We search for the strain along [001] under uniaxial stress that brings the transverse strain of Zn7HgTe7Se (Pm) to -0.65 % within 0.06 %, using Stillinger-Weber in LAMMPS. The setup permits calculations at -2, -1, +1 and +2 % and at no other settings.

Starting at -1 %, the result is 0.31 %. The current result is too high, and a crystal that is stretched in one direction usually shrinks across it. The search therefore tries +1 % next and obtains -0.31 %. From the last two runs, a linear estimate gives about +2.1 %. The closest setting is +2 %, and it gives -0.61 %. That result meets the tolerance, and the search ends after three runs.